The share of Ge replaced by Sn is to be found at which Si5Ge3C4 (Pm) has a density of 4.382 g/cm³, within 0.030 g/cm³. Calculations are done with PBEsol in CP2K. Runs can be performed at the following settings only: 0, 33.3, 66.7 and 100 %.

A first run at 100 % gives 4.620 g/cm³.
The result from the first run, made at one end of the settings, is too high. The search is thus confined to one side, and 33.3 % follows. The value obtained is 4.390 g/cm³.
With this, the target of 4.382 g/cm³ is matched within the tolerance. The search ends here.